### Effective hole mass of crystals of space group Pm: search for a target value

Target: an effective hole mass of 0.25 mₑ, within 0.03 mₑ. Candidates: 10 crystals of space group Pm. Method: LDA in CP2K 2026.2, one candidate per run. Geometry relaxation had been carried out with PBEsol and was not repeated here. Values of band gap for each candidate, from earlier calculations, are listed below.

```
candidate     band gap (eV)
Al3InN4                 2.2
Al3InAs4                1.1
MgZn4Hg3S8              0.5
Mg3CdO4                 1.6
Al3InP4                 1.5
Si8GeSnC10              1.2
LaScAlBiO6              1.8
NaLaZn3CdP4             0.4
Zn8Cd2TeSeS8            0.4
Zn3In2Si3N8             0.8
```

Among crystals of space group Pm, a larger band gap has mostly been found together with a larger effective hole mass in earlier results. This trend is used to select candidates.

First run: LaScAlBiO6, with an effective hole mass of 2.46 mₑ. Since the value is above the target, NaLaZn3CdP4 is chosen next for its smaller band gap of 0.4 eV. It yields 0.26 mₑ. This meets the target of 0.25 mₑ, so the search ends with this crystal after two runs.